At which biaxial strain in the (001) plane does the density of NiMo (P4/mmm) come to 10.028 g/cm³, within 0.009 g/cm³? This is determined below with PBEsol in VASP 6.6.1. The settings considered here are restricted to -0.8, 0, +0.8 and +1.6 %.

The search is begun at -0.8 %, where 10.135 g/cm³ is found.

It is known that stretching a crystal usually lowers its density. With the current value too high, the calculation was therefore repeated at +0.8 %, which yielded 10.026 g/cm³. The target is thus reached within the tolerance, and the search was completed after two runs.